This section looks for the biaxial strain in the (0001) plane that gives LiAlS2 (P3m1) a mean nearest-neighbour distance of 2.2676 Å, within 0.0020 Å. All runs use PET-OMat-S in UPET. Calculations are available only at -3, -1.5, 0, +1.5 and +3 %.

The starting point is 0 %. There the value is 2.2434 Å.

A result that is too low calls for a change of setting. The change is chosen because stretching a crystal usually moves its atoms apart. +1.5 % is taken next. It yields 2.2551 Å.

By a straight line through the last two results, the target lies at about +3.1 %. Of the available settings, +3 % is nearest. It yields 2.2665 Å.

The target of 2.2676 Å is reached within the tolerance. The search ends after three runs.